The aim is to find the share of In replaced by Ga at which InSb (zinc blende) has a lattice parameter a of 6.50 Å, to within 0.02 Å. I use PBEsol in Quantum ESPRESSO 7.5. Available settings: 0, 25, 50, 75 and 100 %. Calculations at other settings are not possible.

Starting at 75 %, I get 6.21 Å.

That is too low, and one run does not show which way to go, so I try 25 %. It gives 6.41 Å.

A straight line through the last two runs reaches the target at about 3 %. The nearest available setting is 0 %, which gives 6.51 Å.

It matches the target of 6.50 Å within the tolerance. Search complete.